### Screening crystals that contain carbon by their volume per atom

The task is to find, among 11 crystals that contain carbon, one with a volume per atom of 9.6 Å³ (within 0.4 Å³). Candidates are calculated one by one using r2SCAN+D3(BJ) in the unnamed code.

The table below gives the mean atomic mass of each candidate, which is known beforehand.

| candidate | structure | mean atomic mass (u) |
|---|---|---|
| Te6H2C7 | P-1 | 56.8 |
| H3C4S2NO | P-1 | 13.2 |
| Nb5CN4 | R-3m | 53.3 |
| H6C8O | P2_1 | 7.9 |
| SeC2S2N2 | Pnma | 27.9 |
| H2C4SN | P2_1/c | 12.0 |
| C8NCl4 | P-1 | 19.4 |
| TeH4C9N2 | C2/m | 16.7 |
| AgCNO | Cm | 37.5 |
| SiC3N4 | Pm | 15.0 |
| Si4GeC5 | I-4m2 | 24.5 |

Earlier results for crystals that contain carbon show that those with a higher mean atomic mass mostly have a larger volume per atom. We use this to choose the next candidate.

For H3C4S2NO, the first candidate, the calculation gives 12.2 Å³.

The last result sits above the target. Next comes H6C8O, with its lower mean atomic mass of 7.9 u, and it gives 9.5 Å³.

This crystal meets the target, and we stop.